# Matching a required lattice parameter c of SiO2 (rutile) through the pressure

This search looked for the pressure that gave SiO2 (rutile) a lattice parameter c of 2.735 Å, within 0.001 Å. The lattice parameter c was calculated with rigid-ion Morse, using LAMMPS. Calculations could be done only for the settings 0, 3, 6, 9 and 12 GPa, and no values between or beyond these were available.

At 0 GPa, the first calculation gave 2.743 Å. At this point the value was too high. From physics, pressure usually shortens the lattice parameters. Following this, 6 GPa was run next and gave 2.736 Å. This met the target of 2.735 Å within the tolerance, so the search was complete.